Search among 16 films with (11-20) faces for a surface energy of 0.773 J/m², tolerance 0.100 J/m². Each candidate run separately with PBE in Quantum ESPRESSO. Below is the mean nearest-neighbour distance for every candidate, taken from earlier calculations.

| candidate | crystal structure | film | mean nearest-neighbour distance (Å) |
|---|---|---|---|
| YSc2AlN4(11-20) | R3m | 6.4 Å | 2.0173 |
| InBP2(11-20) | P3m1 | 5.5 Å | 2.0970 |
| Zr2CS(11-20) | P6_3/mmc | 3.4 Å | 2.2647 |
| Al2SbP(11-20) | R3m | 12.4 Å | 2.4462 |
| ZrRuN2(11-20) | R-3m | 9.9 Å | 2.1318 |
| SrCaTeS(11-20) | R3m | 4.4 Å | 2.7860 |
| NaBiSeS(11-20) | R3m | 4.1 Å | 2.6260 |
| YScInN3(11-20) | P3m1 | 5.0 Å | 2.1423 |
| CdPbSeS(11-20) | P3m1 | 6.1 Å | 2.6264 |
| CrAgS2(11-20) | R3m | 7.1 Å | 2.3421 |
| Al5As4P(11-20) | R3m | 4.0 Å | 2.3847 |
| CaHfO2F2(11-20) | R3m | 5.6 Å | 2.0696 |
| BeGeAsP(11-20) | R3m | 5.7 Å | 2.2308 |
| Pb2TeSe(11-20) | R-3m | 9.0 Å | 2.9401 |
| LuSi2(11-20) | P6/mmm | 4.1 Å | 2.6202 |
| ZrHfC2(11-20) | R-3m | 8.3 Å | 2.2550 |

Earlier results on films with (11-20) faces: as the mean nearest-neighbour distance rises, the surface energy mostly falls. A larger mean nearest-neighbour distance usually means a lower surface energy. This guides which candidate to try.

First calculation, CdPbSeS(11-20): 0.278 J/m². Too low a result points to a smaller mean nearest-neighbour distance, and Al5As4P(11-20), at 2.3847 Å, is calculated next, yielding 0.582 J/m². From the last two results, a straight line points to a mean nearest-neighbour distance of about 2.2328 Å. Ran BeGeAsP(11-20) (2.2308 Å): 0.789 J/m². The crystal we looked for is found. The search ends.